**The share of Ni replaced by Co at which VNi4Mo (C2/m) reaches the target maximum zone-centre vibration frequency**

The aim is to find the share of Ni replaced by Co at which VNi4Mo (C2/m) has a maximum zone-centre vibration frequency of 286.95 cm⁻¹, to within 0.70 cm⁻¹. Each run uses PET-OMat-S in UPET. Runs can be performed at 25, 50, 75 and 100 % and at no other settings.

Starting at 50 %, the calculation returns 280.13 cm⁻¹.
Since the value is too low and one run cannot indicate the direction, 100 % is tried next and gives 292.77 cm⁻¹.
A linear estimate from the last two results puts the target near 77 %. The closest setting available, 75 %, gives 286.81 cm⁻¹.
With 286.81 cm⁻¹ at 75 %, the requirement is satisfied. In total, three runs were made.